Screening of films with (110) faces that contain nitrogen for a target ionisation energy

Among 11 films with (110) faces that contain nitrogen, we seek a crystal whose ionisation energy equals 4.07 eV to within 0.09 eV. Candidates are calculated one after the other with LDA, using VASP. Earlier calculations provide the band gap for all candidates. These values are collected below.

```
candidate       crystal structure                     film  band gap (eV)
Al2Ga3N5(110)                   –   8 Å, Al at the surface           1.63
Si6SbN5O3(110)                  –  14 Å, Sb at the surface           0.65
BN(110)               zinc blende                   16.7 Å           2.43
Si6PN5O3(110)                   –   14 Å, P at the surface           1.86
ScAlN2(110)                P4/mmm                   12.8 Å           1.08
YScAl2N4(110)                   –    8 Å, Y at the surface           0.21
ScInN2(110)                P4/mmm                   11.3 Å           0.16
Sc3AlInN5(110)               I4mm                    4.4 Å           0.76
AlN(110)              zinc blende                   13.8 Å           2.69
ScAl2GaN4(110)                  –   8 Å, Ga at the surface           1.19
GaN(110)              zinc blende                   11.0 Å           1.66
```

Earlier results for films with (110) faces that contain nitrogen show that those with a larger band gap mostly have a higher ionisation energy. This guides the choice of the next candidate. Si6PN5O3(110) is calculated first and gives 5.98 eV. The result exceeds the target. The next candidate is therefore Si6SbN5O3(110), whose band gap is smaller at 0.65 eV. Its result is 5.16 eV. The value lies above the target. Choosing a smaller band gap, the next candidate is ScInN2(110) at 0.16 eV, giving 4.08 eV. This crystal is therefore the one sought, and the search ends.